We want the density of Ge4SnSe4S (C2/m) to equal 5.646 g/cm³, within 0.005 g/cm³. The setting we vary is the biaxial strain in the (001) plane. Each run is a PET-OMAD-S calculation in UPET. Keep in mind that only a few settings are available. They are 0, +0.5, +1 and +1.5 %.

Let us start with 0 %. The result is 5.741 g/cm³. The current value is too high. Here the physics helps, since stretching a crystal usually lowers its density. The next setting is therefore +0.5 %. It gives 5.708 g/cm³.

Let us use a straight line through the last two results. It suggests about +1.44 %. The closest setting we can run is +1.5 %. The result there is 5.644 g/cm³. The result is close enough to the target of 5.646 g/cm³. We can stop the search now.

Let us gather all the runs in one place. The table below shows them in the order they were made.

```
strain (%)  density (g/cm³)
0                     5.741
0.5                   5.708
1.5                   5.644
```